Using rVV10 in the unnamed plane-wave code, we look for the pressure at which the volume per atom of SnF4 (C2/c) comes to 11.475 Å³, with a tolerance of 0.040 Å³. For this question, the available settings are 0, 1, 2, 3 and 4 GPa, and we cannot compute any values in between.

We start at 0 GPa and obtain 11.984 Å³. The current value is too high, and pressure lowers the volume per atom. The next setting is therefore 1 GPa. It returns 11.691 Å³.

We fit a straight line to the last two runs and find the target at roughly 1.7 GPa. Running at 2 GPa, the nearest available setting, gives 11.479 Å³. Since the value is within the tolerance, the search ends.